### Search among crystals of space group Cmmm for a target density

Among 9 crystals of space group Cmmm, I searched for one with a density within 0.2 g/cm³ of 6.9 g/cm³, calculating the candidates one at a time with PBE in VASP.

The known mean atomic mass of the candidates is as follows.

```
candidate  mean atomic mass (u)
CaMg3F8                      22
AlRu                         64
Sc2As3Se3                    69
CdH2                         38
W2MoC4                       73
GeP4                         39
Be2WN3                       41
CaAl4O                       27
CaZnBr4                      71
```

I relied on a trend seen in earlier results for crystals of space group Cmmm: where the mean atomic mass is higher, the density is mostly higher as well.

1. For the first candidate, CaAl4O, the density is 2.5 g/cm³.
2. That is too low, so I turned next to a crystal with a higher mean atomic mass: AlRu, whose mean atomic mass is 64 u. It gives 6.8 g/cm³.

This crystal is the one I was looking for.